Target density within crystals that contain silicon

Among 15 crystals that contain silicon, one with a density of 11.08 g/cm³ within 0.30 g/cm³ is sought. MACE-MPA-0 calculations in MACE 0.3.16, one candidate at a time.

Candidates and their known mean atomic mass:

```
candidate                  mean atomic mass (u)
ZrHfCo4Si4 (Cmmm)                         61.78
EuPd2Si2 (I4/mmm)                         84.19
ZrNi3Si3Ge (Pm)                           53.02
SiPbO3 (cubic perovskite)                 56.66
WSiGe (P3_212)                            94.85
Si6GeSn (P3m1)                            44.98
Ni3IrSi8 (R-3m)                           49.41
Si3SnC4 (Amm2)                            31.38
Si5Sn (Pm)                                43.19
Co4IrSi10 (C2/m)                          47.25
Pd2Ru2SiGe (P-6m2)                        85.95
PdPtSiGe (Pc)                            100.55
NbSi4C5 (P3m1)                            26.53
Ti2Mo2SiGe (P4mm)                         64.72
ZrVSiC (R3m)                              45.57
```

Earlier results for crystals that contain silicon show that a higher mean atomic mass mostly goes with a higher density. This guides the choice of candidates. Si3SnC4 first. Its density comes out as 4.39 g/cm³. Since the target is undershot, the next candidate is Pd2Ru2SiGe, whose mean atomic mass is higher at 85.95 u, and it returns 10.25 g/cm³. A straight line through the last two results gives a mean atomic mass of about 93.68 u. The nearest candidate left, WSiGe with 94.85 u, gives 11.10 g/cm³. Match found after three runs: this crystal meets 11.08 g/cm³ within tolerance.